**Screening of films that contain tungsten for a target surface energy**

Among 8 films that contain tungsten, we seek a crystal whose surface energy equals 3.3 J/m² to within 0.1 J/m². Candidates are calculated one after the other with PBEsol, using the unnamed plane-wave code. Values of the mean nearest-neighbour distance are available for every candidate from prior calculations. They are given in the table.

```
candidate,crystal structure,film,mean nearest-neighbour distance (Å)
NbWSi2C4(11-20),P3m1,6.3 Å,1.89
W5Mo2(100),Fmmm,4.7 Å,2.54
CaWO4(101),I4_1/a,9.5 Å,1.88
Ir3W(10-10),P6_3/mmc,19.0 Å,2.68
W3Si4Ge2(100),C2/m,11.9 Å,2.51
VW3(010),Cmmm,6.7 Å,2.64
NbW(010),Cmmm,9.0 Å,2.72
TiTaWC3(11-20),P3m1,9.2 Å,2.09
```

Within films that contain tungsten, those with a larger mean nearest-neighbour distance have in earlier results mostly shown a higher surface energy. The next candidate is chosen with this in mind.

NbWSi2C4(11-20) is calculated first and gives 2.1 J/m². The result falls short of the target. The next candidate is therefore TiTaWC3(11-20), whose mean nearest-neighbour distance is larger at 2.09 Å. Its result is 3.3 J/m². With this result the search among the crystals is complete, after two runs.